# Crystals of space group Pm-3m that contain sulfur screened for a given heat capacity at 300 K

Among 13 crystals of space group Pm-3m that contain sulfur, we looked for a crystal with a heat capacity at 300 K of 24.02 J/(K·mol of atoms), within 0.07 J/(K·mol of atoms). Each candidate was calculated separately with PBEsol in VASP. For all candidates, the mean atomic mass was available in advance, as listed in the following table.

```
candidate,mean atomic mass (u)
Ca3MgS4,34.10
Sr4SeS3,65.70
La4PS3,85.35
Ba4SeS3,90.56
Ba3SrS4,78.48
Li8Se3S,27.04
Y3ScS4,54.99
Ca4SeS3,41.93
K8SeS3,40.66
Mg4Se3S,45.77
La4TeS3,97.43
La3YS4,79.23
Li8Te3S,39.20
```

We used a trend seen in earlier results for crystals of space group Pm-3m that contain sulfur: a higher mean atomic mass mostly went with a higher heat capacity at 300 K. First, La4TeS3 was calculated, giving a heat capacity at 300 K of 24.60 J/(K·mol of atoms). Since the value was too high, the next candidate had a lower mean atomic mass. This was La3YS4, with a mean atomic mass of 79.23 u, and it gave 23.92 J/(K·mol of atoms). The value fell short of the target, so the search turned to a crystal with a higher mean atomic mass, La4PS3 at 85.35 u. The result was 23.95 J/(K·mol of atoms). This was the crystal we had been looking for, and the search ended there.